## Screening crystals of 5 elements for a target effective hole mass

This entry records a search among 8 crystals of 5 elements for one with an effective hole mass of 1.81 mₑ, within 0.06 mₑ. Candidates are calculated one after another with PBE, using the unnamed code. Earlier calculations give the following minimum direct gap for the candidates:

\begin{tabular}{lr}
\hline
candidate & minimum direct gap (eV) \\
\hline
BaLiScTeO6 (F-43m) & 1.48 \\
Cs2LaYZn2Te6 (C2/m) & 1.53 \\
TaNbAl2Pb4O12 (I4/mmm) & 1.24 \\
MgZnCd2S2O2 (Amm2) & 1.09 \\
ZnCd3Sn2Se5S (P3m1) & 0.71 \\
Zn3CdTe2SeS (Cm) & 0.66 \\
ZrHfSiGeO8 (Cm) & 3.81 \\
Y2Sc3Al2InN8 (Pmm2) & 0.74 \\
\hline
\end{tabular}

Candidates are picked using a trend seen in earlier results for crystals of 5 elements, where a larger minimum direct gap mostly goes with a larger effective hole mass.

Zn3CdTe2SeS is tried first and gives 0.19 mₑ.

As the result is too low, the search moves to a larger minimum direct gap, choosing Cs2LaYZn2Te6 (1.53 eV). This gives 0.42 mₑ.

Since this lies below the target, the next candidate is ZrHfSiGeO8, with a larger minimum direct gap of 3.81 eV. It gives 4.60 mₑ.

Search closed after three runs. On the evidence gathered, the wanted minimum direct gap should lie between 1.53 eV and 3.81 eV. None of the candidates not yet calculated falls in that window. Of those calculated, Cs2LaYZn2Te6 came nearest, at 0.42 mₑ.